It is to be determined at which biaxial strain in the (0001) plane the mean nearest-neighbour distance of BiSb3Te6 (R3m) reaches 3.0364 Å, within 0.0020 Å. This is answered by calculations with PBE+D3(BJ) in Quantum ESPRESSO 7.5. Runs are restricted to the settings -4.5, -3, -1.5 and 0 %.

The first run is made at 0 % and gives 3.0488 Å.

So far the result is too high. It is known that stretching a crystal usually moves its atoms apart. The search is therefore moved to -3 %, and 3.0230 Å is obtained.

A straight line through the last two runs reaches the target at about -1.4 %. The nearest available setting, -1.5 %, is used next and gives 3.0352 Å.

The target is thereby met within the tolerance, so no further runs are made.

The runs described in this section are collected below in the sequence in which they were made.

| strain (%) | mean nearest-neighbour distance (Å) |
|---|---|
| 0 | 3.0488 |
| -3 | 3.0230 |
| -1.5 | 3.0352 |